Among 10 crystals of space group I4/m, which one has a band gap of 2.3 eV? The tolerance is 0.2 eV. Candidates are calculated one after another with PBEsol in Quantum ESPRESSO.

The candidates and their formation energies, known from earlier calculations, are shown in the table below.

<table>
<tr><th>candidate</th><th>formation energy (eV/atom)</th></tr>
<tr><td>Nb5S4</td><td>-1.03</td></tr>
<tr><td>La6GaIn8Ge</td><td>-0.61</td></tr>
<tr><td>Tl2Te5</td><td>-0.01</td></tr>
<tr><td>Ga2Te5</td><td>-0.21</td></tr>
<tr><td>In2Te5</td><td>-0.19</td></tr>
<tr><td>Sr2ZrSnO6</td><td>-2.88</td></tr>
<tr><td>Sr2MgWO6</td><td>-2.85</td></tr>
<tr><td>NiIr4Si10</td><td>-0.55</td></tr>
<tr><td>Ca2TaGaO6</td><td>-2.85</td></tr>
<tr><td>PbZrO3</td><td>-2.50</td></tr>
</table>

Within crystals of space group I4/m, the formation energies and band gaps from earlier results mostly move in opposite directions. A higher formation energy thus points to a smaller band gap. This guides which candidate is tried next.

1. Candidate one is Ga2Te5. Its calculated band gap is 0.7 eV.
2. Too low, so we move to a lower formation energy. The candidate is Nb5S4, at -1.03 eV/atom. The calculation yields 0.0 eV.
3. For Nb5S4, the result went the wrong way. The formation energy alone does not determine the outcome. Since the value is too low, we pick PbZrO3, whose formation energy is lower at -2.50 eV/atom. The result is 2.2 eV.

PbZrO3 meets the target with 2.2 eV. The search took three runs.